The aim is to identify, among 10 crystals that contain niobium, a crystal whose maximum zone-centre phonon frequency without LO shift is 257 cm⁻¹ within 20 cm⁻¹. Calculations with PBEsol in the unnamed code are performed on one candidate at a time.

The mean atomic mass of each candidate is already known and is listed in the following table.

```
candidate   structure  mean atomic mass (u)
Hf2TaNbSi4       Pmmm                    93
TiNb2Re          P2/m                   105
TiNbN            P3m1                    52
Y3NbO7           Pnma                    43
Ti2NbAl5       P4/mmm                    40
TiNb3N4          Pmm2                    48
Nb2CuRu        P4/mmm                    88
Li2NbSbO6         R-3                    32
Ta3Nb2N5        P-6m2                    80
TaNbSi2         P-6m2                    83
```

Earlier results for crystals that contain niobium show that those with a higher mean atomic mass mostly have a lower maximum zone-centre phonon frequency without LO shift, and this tendency guides the choice of candidates.

The first candidate is TiNbN, and its maximum zone-centre phonon frequency without LO shift comes out at 571 cm⁻¹. Because this value is above the target, the next calculation concerns TaNbSi2, whose mean atomic mass is higher, at 83 u. It returns 460 cm⁻¹. As the result is too high, Hf2TaNbSi4 is chosen next, its mean atomic mass of 93 u being higher. It produces 366 cm⁻¹. A straight line through the last two results places the target at a mean atomic mass of about 105 u. Among the remaining candidates, TiNb2Re comes nearest, with 105 u, and gives 257 cm⁻¹. This crystal is therefore the one sought, and the search concludes.